Question: at which strain along [001] under uniaxial stress does the mean nearest-neighbour distance of SiGeO4 (I4_1md) reach 1.805 Å, within 0.001 Å? Answered by calculations with PBEsol in VASP 6.6.1. The admissible settings are 0, +0.75, +1.5 and +2.25 %, and no others.

First result, at 0 %, is 1.791 Å. Result so far: too low. Known relation: stretching a crystal usually moves its atoms apart. Next setting accordingly: +1.5 %. Value: 1.801 Å. The linear estimate is about +2.10 %, and the nearest setting available is +2.25 %. It gives 1.805 Å. That meets the target of 1.805 Å within the tolerance, so no further run is needed.